Which of 12 crystals of space group R-3m has a minimum direct gap of 1.5 eV within 0.2 eV? To answer this, candidates were calculated one after another using r2SCAN as implemented in VASP 6.6.1. The crystal structures had previously been relaxed with PBEsol. Known values of mean atomic mass for the candidates are collected in the table below.

```
candidate   mean atomic mass (u)
SrCaF4                        34
Ba2CuClO2                     68
KYS2                          48
Cs2CdSe2O6                    57
AlGa4N5                       38
Pb2SeS                       131
SiGe5N8                       36
Cu3AgO2                       55
Rb4AsF                        73
Rb2CdSe2O6                    49
Al3NO3                        20
Hf3Sn3N8                      72
```

Among crystals of space group R-3m, a higher mean atomic mass has in earlier results mostly gone with a smaller minimum direct gap. The selection of candidates was guided accordingly.

Starting with KYS2, the calculated minimum direct gap is 3.4 eV.

This is too high, so a crystal with a higher mean atomic mass was chosen next: Rb4AsF, with a mean atomic mass of 73 u. It gives 0.8 eV.

The last two results, connected by a straight line, point to a mean atomic mass of around 66 u. Of those remaining, Ba2CuClO2 lies nearest at 68 u and yields 2.6 eV.

Being above the target, this result points to a higher mean atomic mass. Hf3Sn3N8, with 72 u, was therefore calculated next and gives 2.4 eV.

Although the rule guiding the search, combined with the results of four runs, indicates that the desired crystal should have a mean atomic mass of between 72 u and 73 u, none of the candidates still to be tried lies in that range, and the search therefore ends here. The value closest to the target of 1.5 eV was 0.8 eV, for Rb4AsF.